**Which biaxial strain in the (0001) plane brings AlInSbP (R3m) to the target mean nearest-neighbour distance?**

The aim is to find the biaxial strain in the (0001) plane at which AlInSbP (R3m) reaches a mean nearest-neighbour distance of 2.559 Å, to within 0.002 Å. We use LDA calculations, run in VASP. The workflow supports runs at -2, -1, 0, +1 and +2 % and at no other settings.

To begin with, we calculate at 0 % and get 2.538 Å. With the value too low at this point, the physics helps: stretching a crystal usually moves its atoms apart. Following that, the next setting is +1 %, which gave 2.549 Å. A straight line through the last two runs reaches the target at about +1.9 %. The nearest available setting is +2 %, which gives 2.560 Å. That falls within the tolerance, which finishes the search after three runs.